Among 11 crystals of space group Pmmm, one is sought whose minimum direct gap is 3.205 eV, within 0.200 eV. Each candidate is calculated in turn, using HSE06@PBE in GPAW. The crystal structures had been relaxed with PBEsol before these calculations. The following table gives the mean atomic mass of every candidate. This property is known in advance.

```
candidate      mean atomic mass (u)
HfSiGe2O8                        40
Cs2SnPbBr3Cl3                    94
Hf2SiGeO8                        49
NaMgHBr2                         42
BaMgZrHfO6                       53
KPbIBrCl                         98
SiGeSn2O8                        39
Mg3CdF8                          28
Cs2Pb2Br3Cl3                    103
BaCaZrHfO6                       54
Cs2SnPbIBr5                     112
```

Earlier work on crystals of space group Pmmm gives a rule. A higher mean atomic mass mostly means a smaller minimum direct gap. The search follows this rule.

The search begins with Cs2SnPbIBr5, which gives 1.105 eV.

Since this is too low, Cs2SnPbBr3Cl3 is chosen next. Its mean atomic mass, 94 u, is lower. It gives 1.347 eV.

This is too low. So the next candidate should have a lower mean atomic mass. It is BaCaZrHfO6, with a mean atomic mass of 54 u. It gives 5.336 eV.

The search ended without a match. From the results so far and the search rule, the wanted crystal should have a mean atomic mass between 54 u and 94 u. None of the untried candidates lies in that range. The closest result was that of Cs2SnPbBr3Cl3, with 1.347 eV.